For Ta2NbVO8 (Cmm2), the biaxial strain in the (001) plane that gives a density of 7.33 g/cm³, within 0.01 g/cm³, is sought with SevenNet-0 calculations in SevenNet. Runs can be made at -1, 0, +1 and +2 % and at no other settings.

A first calculation at 0 % yields 7.27 g/cm³.

So far the result is too low, and stretching a crystal usually lowers its density. The search therefore moves to -1 %: 7.33 g/cm³. This is within tolerance of the target, 7.33 g/cm³, and the search ends after two runs.